**Screening crystals that contain magnesium by volume per atom**

Goal: among 12 crystals that contain magnesium, one with a volume per atom of 10.56 Å³, within 0.80 Å³. The volume per atom is calculated per candidate with PET-OMat-S in UPET. Each candidate's mean atomic mass is already available. The table lists it.

| candidate | structure | mean atomic mass (u) |
|---|---|---|
| Li2MgMn3O8 | R-3m | 23.6 |
| MgZn2SeS2 | I-4m2 | 49.7 |
| MgNiBi | half-Heusler | 97.3 |
| Cs2MgTiBr6 | P-3m1 | 81.7 |
| MgTiHg6 | P-6m2 | 159.5 |
| Mg3BeO4 | I-42m | 18.2 |
| MgCu2SiS4 | I-42m | 38.5 |
| MgGeAs2 | R-3m | 61.7 |
| MgHgAsBr | R3m | 94.9 |
| Mg2Nb | Fddd | 47.2 |
| MgCoO2 | Pmc2_1 | 28.8 |
| MgO2 | I4_1/amd | 18.8 |

Earlier results for crystals that contain magnesium suggest a rule. Those with a higher mean atomic mass mostly show a larger volume per atom, and this steers the choice. Starting with MgNiBi, we get 20.44 Å³. The result exceeds the target. We pick a crystal with a lower mean atomic mass, Mg2Nb at 47.2 u, and obtain 21.95 Å³. Mg2Nb went the wrong way relative to the target. The mean atomic mass does not tell the whole story, so the search continues. Since the value is above the target, the next choice is MgO2, whose mean atomic mass is lower at 18.8 u. The result is 12.95 Å³. The value is too high. Mg3BeO4, with a lower mean atomic mass of 18.2 u, comes next and gives 10.77 Å³. This crystal meets the target of 10.56 Å³, and the search stops here.